Among 12 films that contain sulfur, we seek a work function of 3.605 eV, allowing a deviation of 0.080 eV. Calculations with LDA in SIESTA proceed one candidate at a time. The following table gives, for every candidate, the mean nearest-neighbour distance known from earlier calculations.

| candidate | crystal structure | film | mean nearest-neighbour distance (Å) |
|---|---|---|---|
| Ni3TeS2(001) | – | 14 Å, Te at the surface | 2.2813 |
| NiS(10-10) | NiAs type | 11.8 Å | 2.2823 |
| ScS(001) | rock salt | 12.9 Å | 2.5025 |
| TiS(11-20) | WC type | 8.1 Å | 2.3946 |
| CdS(110) | rock salt | 13.4 Å | 2.6063 |
| Ir2SO3(100) | – | 9 Å, S at the surface | 1.9858 |
| Cr3Te2S(10-10) | – | 10 Å, S at the surface | 2.6511 |
| Ru2SO3(100) | – | 9 Å, S at the surface | 1.9635 |
| BaNiS2(001) | P4/nmm | 8.8 Å | 2.4717 |
| Co3Se3S(001) | – | 11 Å, S at the surface | 2.2135 |
| Ni3S2(0001) | R32 | 4.7 Å | 2.1627 |
| ZnNiS4(010) | P2_1/c | 5.7 Å | 2.1921 |

The choice of the next candidate follows a trend seen in earlier results for films that contain sulfur: a larger mean nearest-neighbour distance mostly comes with a smaller work function.

A first calculation, for Ni3TeS2(001), returns 4.151 eV. This result is too high, so we turn to a crystal with a larger mean nearest-neighbour distance: TiS(11-20), whose mean nearest-neighbour distance is 2.3946 Å. It gives 3.633 eV. The result meets the target of 3.605 eV, so this crystal is the one sought.